## Which of the crystals of three elements reaches the wanted Fermi velocity

This section follows a search through 8 crystals of three elements for a Fermi velocity of 3.457 ×10⁵ m/s, with a tolerance of 0.100 ×10⁵ m/s, where each candidate was calculated in turn with PBE in ABINIT. The geometries were taken from an earlier relaxation with r2SCAN.

For every candidate, the table below gives the mean atomic mass, which was known beforehand.

| candidate | mean atomic mass (u) |
|---|---|
| NbSiC2 (R3m) | 36.3 |
| LiPd2Ge (Heusler) | 73.1 |
| TaSiC2 (R3m) | 58.3 |
| WSiC2 (R3m) | 59.0 |
| TiMoSi2 (Pmm2) | 50.0 |
| TiWSi2 (Pmm2) | 72.0 |
| MoSiC2 (R3m) | 37.0 |
| LiIn2Ge (Heusler) | 77.3 |

Since earlier results for crystals of three elements mostly pair a higher mean atomic mass with a higher Fermi velocity, candidates were chosen with this in mind.

TaSiC2 is taken first, and its Fermi velocity comes to 3.747 ×10⁵ m/s. The value is too high, which points to a crystal with a lower mean atomic mass, and TiMoSi2, whose mean atomic mass is 50.0 u, yields 5.135 ×10⁵ m/s. The result for TiMoSi2 moved away from the target, against the rule of thumb, so the mean atomic mass is evidently not all that counts. The search goes on. Being too high, the result leads to NbSiC2, a candidate with a lower mean atomic mass of 36.3 u. Its calculation gives 3.360 ×10⁵ m/s. This is the crystal that was sought, and the search ends here.